Identification of a crystal with a specified ionisation energy among films that contain barium

An ionisation energy of 7.23 eV, within 0.08 eV, is the target of this search among 13 films that contain barium. For each candidate, the ionisation energy is obtained from a separate r2SCAN calculation in GPAW.

Below, each candidate is listed with its band gap from earlier calculations.

| candidate | crystal structure | film | band gap (eV) |
|---|---|---|---|
| BaCl2(001) | Pnma | 9.4 Å | 6.0 |
| BaSrO2(11-20) | P-6m2 | 9.1 Å | 1.3 |
| BaSrTe2(001) | – | 13 Å, Ba at the surface | 2.0 |
| BaTeO3(001) | P2_1/m | 13.5 Å | 3.0 |
| BaSe(001) | rock salt | 16.7 Å | 2.3 |
| BaGeO3(001) | P2_12_12_1 | 12.8 Å | 4.1 |
| BaSnS2(010) | P2_1/c | 6.0 Å | 2.5 |
| BaH2(100) | Pnma | 16.6 Å | 3.2 |
| BaS(11-20) | NiAs type | 6.6 Å | 1.8 |
| CsBaI3(010) | Pnma | 10.5 Å | 4.2 |
| BaMoS4(001) | I4_1/a | 12.2 Å | 1.4 |
| Ba2S3(110) | I4_1md | 8.3 Å | 2.4 |
| BaNa2S2(11-20) | P-3m1 | 13.6 Å | 3.0 |

Among films that contain barium, earlier results show that the ionisation energy is mostly higher where the band gap is larger. The candidates are chosen with this in mind.

The calculation of BaNa2S2(11-20) is carried out first and gives 4.54 eV.

A larger band gap is sought in the next candidate because the last result lies below the target. This leads to BaCl2(001), with 6.0 eV, which gives 7.19 eV.

With this result inside the tolerance, the crystal is identified as the one sought, after two runs.